## Which pressure gives CdO (rock salt) the wanted mean nearest-neighbour distance

At which pressure does the mean nearest-neighbour distance of CdO (rock salt) reach 2.3403 Å, within 0.0040 Å? We answer this with r2SCAN calculations in GPAW. We can run the calculation at 0, 4, 8 and 16 GPa, but not at any other setting.

We start at 16 GPa and obtain 2.2858 Å. The current result is too low, and pressure usually brings the atoms closer together. The search accordingly continues with 4 GPa and obtains 2.3334 Å. The value moved toward the target without reaching it. At 0 GPa, further on, the result is 2.3531 Å. Neither 0 GPa nor 4 GPa meets the tolerance, although the target of 2.3403 Å lies between their results and the two settings are neighbours. The closest result is 2.3334 Å, from 4 GPa. Drawing a straight line between both results gives about 2.6 GPa for the target.